We search 12 crystals that contain mercury for an elastic constant C33 of 55 GPa, allowing a tolerance of 3 GPa. Each candidate is treated individually with VASP at the PBE+D3(BJ) level. Previously calculated values of the mean nearest-neighbour distance are available for all candidates and are reported in the table that follows.

```
candidate         mean nearest-neighbour distance (Å)
ZnHgI4 (P-4m2)                                 2.7370
HgIBr (P-4m2)                                  2.7538
CdHgI4 (P-4m2)                                 2.8264
HgSe (P3_221)                                  2.5636
HgS (P3_221)                                   2.4099
HgTe (P3_221)                                  2.7558
HgPb2TeS2 (P3m1)                               2.7647
MgHgI4 (P-4m2)                                 2.7886
MgHgS2 (P3m1)                                  2.4733
HgICl (P-4m2)                                  2.6906
ZnHgS2 (P3m1)                                  2.3866
HgPbSe2 (R3m)                                  2.7216
```

Within crystals that contain mercury, a larger mean nearest-neighbour distance has mostly been found together with a lower elastic constant C33 in previous results, and this observation informs which candidate is examined next.

The first candidate is HgIBr, with a calculated elastic constant C33 of 15 GPa.

The value lies below the target. The next candidate, MgHgS2, has a smaller mean nearest-neighbour distance of 2.4733 Å and gives 90 GPa.

A straight line through the last two results places the target at a mean nearest-neighbour distance of about 2.6042 Å. Among the remaining candidates, HgSe (2.5636 Å) comes closest and gives 56 GPa.

This identifies the crystal sought, and no further candidates need to be examined.